At which pressure does the lattice parameter b of Nb2WMo (Pmm2) come to 4.473 Å, within 0.004 Å? This is determined with WC in SIESTA. Calculations are available for 0, 4, 8, 12 and 16 GPa only.

The search is started at 0 GPa, which gives 4.536 Å.

The result is too high, and pressure usually shortens the lattice parameters. The next setting is therefore 8 GPa, for which 4.491 Å is obtained.

A straight line through the last two runs reaches the target at about 11.2 GPa. The nearest available setting, 12 GPa, gives 4.470 Å.

This is within the tolerance, and the search is ended.